For CaAgP (P-62m), the aim is a mean nearest-neighbour distance of 2.8104 Å, within 0.0040 Å, and the share of P replaced by As needed for it is sought through calculations with PET-OMat-S in UPET 0.3.1. Runs could be performed at 0, 33.3, 66.7, 83.3 and 100 % and at no other settings.

The first run, at 100 %, gives 2.8577 Å. With the first run placed at the extreme end of the range and its result too high, the search could only move in one direction. 83.3 % was therefore tried next, giving 2.8334 Å. On a straight line through the two latest results, the target falls at about 67 %, and the run at 66.7 %, the nearest available setting, gives 2.8107 Å. That result is within the tolerance, and no further runs were needed.